Search over biaxial strain in the (001) plane for Zr2HfTiO8 (P2/m). Goal: minimum direct gap = 4.779 eV within 0.005 eV. Runs: PBE0, the unnamed code. Before the runs, all structures had been relaxed with r2SCAN. Runs are available only at -1, 0, +1 and +2 %.

First run at +2 % gives 4.746 eV. Result of the first run is below the target. That run already sat at the limit of the range, so the search can only move one way. 0 % gives 4.811 eV. Estimate by straight line: +1.0 %. Next run at +1 %: 4.777 eV. This is within the tolerance around the target of 4.779 eV, so the search ends here after three runs.